# Finding the strain along [0001] under uniaxial stress that gives ZnBeS2 (P3m1) the wanted band gap

Task: find the strain along [0001] under uniaxial stress at which the band gap of ZnBeS2 (P3m1) reaches 3.594 eV, within 0.010 eV. We answer this with rSCAN calculations in GPAW 26.7.0. You can run the calculation at -2, -1, 0, +1 and +2 %, but at no other setting.

The search starts at −1 %, with a result of 3.623 eV. The value is too high. We do not yet know the direction. A second run at 0 % gives 3.575 eV. Settings −1 % and 0 % sit next to each other. The target 3.594 eV falls between their results. Neither is close enough. The nearer one is 0 %, with 3.575 eV. Drawing a line between them, we reach the target at about −0.4 %.